Tuning the density of states near the Fermi level of Co3Ni2Pd2 (R3m) by biaxial strain in the (0001) plane

To pin down the biaxial strain in the (0001) plane at which Co3Ni2Pd2 (R3m) had a density of states near the Fermi level of 1.38 states/eV per atom, within 0.01 states/eV per atom, a series of PBE runs was made in VASP. Only a fixed set of settings was available for the simulations: -1.6, -0.8, 0, +0.8 and +1.6 %.

At 0 %, the starting point, the result was 1.33 states/eV per atom. The value was below the target, but one run gave no direction, so the next was made at -0.8 %, giving 1.31 states/eV per atom. The last two runs, joined by a straight line, pointed to roughly +2.00 %. At +1.6 %, the closest setting on offer, the result was 1.38 states/eV per atom. That settled it. The result lay within the tolerance, and three runs had been enough.

For reference, the runs appear below in the sequence in which they were performed.

```
strain (%),DOS within 0.2 eV of the Fermi level (states/eV per atom)
0,1.33
-0.8,1.31
1.6,1.38
```